Problem: at which biaxial strain in the (001) plane does the strain normal to the plane of GaAl3N4 (P-43m) reach 2.11 %, within 0.20 %? I answer this with WC calculations in Quantum ESPRESSO. Runs are only possible at -2, -1, +1 and +2 %.

Starting at +2 %, I get -2.30 %. +1 % is the next setting I try, because the value is too low and a crystal that is stretched in a plane usually gets thinner across it. It yields -1.13 %. A straight line through the last two runs reaches the target at about -1.8 %. The nearest available setting is -2 %, which gives 2.09 %. The result lies within the tolerance, and I end the search.